For 11 crystals that contain platinum, the task is to find one whose maximum zone-centre phonon frequency without LO shift equals 182.6 cm⁻¹ within 10.0 cm⁻¹, by calculating the maximum zone-centre phonon frequency without LO shift of single candidates in UPET 0.3.1 with PET-OMAD-S. Known values of the mean atomic mass for all candidates are given in the following table.

| candidate | structure | mean atomic mass (u) |
|---|---|---|
| PdPtS2 | Pmm2 | 91.4 |
| Nb3Pt4 | I4/mmm | 151.3 |
| Ga2Pt | antifluorite | 111.5 |
| PtSi | P2_13 | 111.6 |
| LaPt | Cmcm | 167.0 |
| HfPtGe | half-Heusler | 148.7 |
| Zn3Pt4Si3 | P2/m | 106.1 |
| GaPt6As | P4/mmm | 164.4 |
| Pt2Ir2WMo3 | Pmm2 | 155.8 |
| Pt2Si3 | P-3m1 | 94.9 |
| TaPtSi | Pnma | 134.7 |

Earlier results for crystals that contain platinum show that those with a higher mean atomic mass mostly have a lower maximum zone-centre phonon frequency without LO shift. This is used to guide the choice of candidates. A first calculation for Nb3Pt4 gave a maximum zone-centre phonon frequency without LO shift of 228.3 cm⁻¹. To bring the value down, the search moved to a higher mean atomic mass: LaPt, with 167.0 u, gave 114.7 cm⁻¹. A linear estimate from the last two points places the target near a mean atomic mass of 157.6 u. The closest remaining candidate is Pt2Ir2WMo3, at 155.8 u, which yielded 241.2 cm⁻¹. Joining the last two results by a straight line, the target corresponds to a mean atomic mass of approximately 161.0 u. The calculation for GaPt6As, the nearest remaining candidate at 164.4 u, gave 181.9 cm⁻¹. This crystal reproduces 182.6 cm⁻¹ within the tolerance and is therefore the one that was looked for.